Among 9 crystals that contain niobium, one is sought whose Young's modulus lies within 10.00 GPa of 362.32 GPa. The Young's modulus is obtained candidate by candidate from PET-OMat-S calculations in UPET. Earlier calculations give the formation energy of every candidate, as set out in the following table.

```json
[
  {"candidate": "TiNb2CoCu6", "structure": "P4mm", "formation energy (eV/atom)": 0.0237},
  {"candidate": "Nb5Ag3", "structure": "C2/m", "formation energy (eV/atom)": 0.3049},
  {"candidate": "HfNbCN", "structure": "I4_1md", "formation energy (eV/atom)": -1.1218},
  {"candidate": "HfNbN2", "structure": "P-6", "formation energy (eV/atom)": -1.3559},
  {"candidate": "NbW3Si8", "structure": "Immm", "formation energy (eV/atom)": -0.3643},
  {"candidate": "ZrNb2MoN4", "structure": "P3m1", "formation energy (eV/atom)": -0.9017},
  {"candidate": "TiNb4CN4", "structure": "R3m", "formation energy (eV/atom)": -1.0192},
  {"candidate": "NbCo2", "structure": "cubic Laves", "formation energy (eV/atom)": -0.1532},
  {"candidate": "NbMo2CN2", "structure": "P3m1", "formation energy (eV/atom)": -0.5329}
]
```

In earlier results for crystals that contain niobium, those with a higher formation energy have mostly shown a lower Young's modulus. The search makes use of this.

1. The search begins with NbMo2CN2, which gives 476.96 GPa.
2. The result exceeds the target. The next candidate is therefore TiNb2CoCu6, whose formation energy is higher at 0.0237 eV/atom, and it yields 91.79 GPa.
3. From the last two results, a linear estimate suggests a formation energy of about −0.3672 eV/atom. The remaining candidate nearest to this is NbW3Si8 (−0.3643 eV/atom), giving 366.10 GPa.

The result falls within the tolerance of the target, so this is the crystal being sought.